## Finding a suitable minimum direct gap among films with (110) faces

The task was to find which of 14 films with (110) faces had a minimum direct gap of 2.8 eV, within 0.2 eV. The minimum direct gap was calculated with LDA in the unnamed code for one candidate at a time.

Before the search, the mean nearest-neighbour distance of each candidate was collected from earlier calculations:

```
candidate      crystal structure                     film  mean nearest-neighbour distance (Å)
AlAgTe2(110)               I-42d                    6.6 Å                                 2.59
Ga2SbP(110)                    –    9 Å, P at the surface                                 2.43
TiO2(110)                 rutile                    6.4 Å                                 1.83
CaF2(110)               fluorite                    3.8 Å                                 2.18
Li2SiO3(110)              Cmc2_1                   13.7 Å                                 1.68
SiO2(110)                 rutile                    8.9 Å                                 1.72
In3Sb2As(110)                  –  14 Å, As at the surface                                 2.71
InSb(110)                      –  14 Å, Sb at the surface                                 2.78
In4Se3(110)                 Pnnm                    9.3 Å                                 2.70
MgV2O6(110)                 C2/m                   12.7 Å                                 1.73
Ga2SbAs(110)                   –   9 Å, As at the surface                                 2.50
SiS2(110)                  I-42d                   13.3 Å                                 2.09
AlN(110)             zinc blende                   13.8 Å                                 1.85
BN(110)              zinc blende                   11.5 Å                                 1.52
```

Earlier results showed a trend for films with (110) faces: those with a larger mean nearest-neighbour distance mostly had a smaller minimum direct gap. This guided which candidate was tried.

I started with Ga2SbP(110), which gave 0.4 eV. The value was too low. The next candidate therefore had a smaller mean nearest-neighbour distance: AlN(110), with 1.85 Å, which gave 2.8 eV. This matched the target of 2.8 eV, and the search was stopped.